We want to find the biaxial strain in the (110) plane at which the volume per atom of LuNi2B2C (I4/mmm) reaches 10.989 Å³, within 0.030 Å³. To answer this, we run calculations with optB88-vdW in SIESTA. For this question, the available settings are 0, +1.2, +2.4 and +3.6 %, and we cannot compute any values in between.

At +1.2 %, our first run yields 10.790 Å³. The current value is too low, and stretching a crystal usually gives it more volume. The next setting is therefore +2.4 %. It returns 10.982 Å³. This lies within the tolerance of the target, so the search ends after two runs.